The aim was to find, among 13 crystals of space group R-3m, a crystal whose effective hole mass is 1.2 mₑ to within 0.1 mₑ. Each candidate was calculated separately using LDA in VASP.

From earlier calculations, the band gap is already available for all candidates:

| candidate | band gap (eV) |
|---|---|
| HfGe5N8 | 1.1 |
| Li5Br2Cl3 | 5.2 |
| RbKSn2O3 | 0.8 |
| Mg5Te3Se2 | 0.4 |
| KLaO2 | 3.6 |
| CsPt2Se3 | 0.9 |
| Cs2LiLuCl6 | 5.0 |
| AlCuO2 | 2.2 |
| LiICl2 | 1.4 |
| B6P | 2.4 |
| AlBN2 | 2.9 |
| RbLaO2 | 3.2 |
| SrCaO2 | 3.1 |

Earlier results for crystals of space group R-3m show that those with a larger band gap mostly also have a larger effective hole mass, and this is used to guide the choice of candidates. Starting with KLaO2, the result is 1.5 mₑ. Since the result is above the target, I chose a crystal with a smaller band gap, namely AlBN2 (2.9 eV), which gave 0.7 mₑ. A linear estimate from the last two results points to a band gap near 3.3 eV. The closest remaining candidate is RbLaO2, at 3.2 eV, which gives 1.1 mₑ. This crystal is accordingly the one that was being looked for, and no further candidates need to be examined.